## Adjusting thickness of a film with (11-20) faces to set the ionisation energy of Al2GaAs3 (P3m1)

The aim was an ionisation energy of 5.473 eV for Al2GaAs3 (P3m1), with a tolerance of 0.020 eV, reached by varying the thickness of a film with (11-20) faces. All runs were done in VASP 6.6.1 at the r2SCAN level. Runs were available for 4, 6, 8 and 10.1 Å, and only for these.

Starting at 6 Å, the calculation returned 5.526 eV. A second run was made at 10.1 Å, because the value was too high and one run did not show the direction. This run gave 5.466 eV. The search ended here, since the result was within the tolerance.